Calculations with rigid-ion Morse in LAMMPS are used to determine the strain along [100] under uniaxial stress at which the volume per atom of SnSiO4 (P2_1/c) equals 10.11 Å³, within 0.01 Å³. The settings at which a calculation may be performed are restricted to -1, 0, +1 and +2 %.

A starting value of 10.07 Å³ is obtained at 0 %. The next setting is fixed by the observation that stretching a crystal usually gives it more volume. As the present value is too low, the run is made at +2 %. It gives 10.15 Å³. A straight-line estimate from the last two runs gives approximately +1.0 %. The nearest possible setting, +1 %, is taken, and a value of 10.11 Å³ results. The result agrees with the target within the tolerance, so the search is stopped after three runs.